The task is to find, among 12 crystals that contain lead, one with a density of states near the Fermi level of 0.336 states/eV per atom ± 0.020 states/eV per atom. Candidates are calculated one after another with WC in Elk. Structural relaxation was not part of these runs. It had been done before, with PBE.

Known values of the mean atomic mass for the candidates are as follows.

| candidate | structure | mean atomic mass (u) |
|---|---|---|
| Y3PbC | Pm-3m | 97 |
| PbTe | CsCl type | 167 |
| TaPbO3 | cubic perovskite | 87 |
| La3PbC | Pm-3m | 127 |
| YGe2Pb2 | P-3m1 | 130 |
| GePb | zinc blende | 140 |
| TiPbN2 | R-3m | 71 |
| Ge2SnPb3C2 | P3m1 | 114 |
| PbBi | R-3m | 208 |
| LaGePb | P-6m2 | 140 |
| Sc3PbC | Pm-3m | 71 |
| PbBi | P4/mmm | 208 |

The choice of candidates is guided by a trend seen in earlier results for crystals that contain lead: where the mean atomic mass is higher, the density of states near the Fermi level is mostly higher as well.

1. The first run is for PbTe and gives 0.608 states/eV per atom.
2. The value is too high, so the search turns to a lower mean atomic mass: TiPbN2, at 71 u, gives 0.159 states/eV per atom.
3. Assuming a linear relation through the last two results, the target corresponds to a mean atomic mass of about 109 u. The remaining candidate closest to this is Ge2SnPb3C2, with a mean atomic mass of 114 u, and it yields 0.353 states/eV per atom.

This crystal is the one that was looked for, so the search ends here.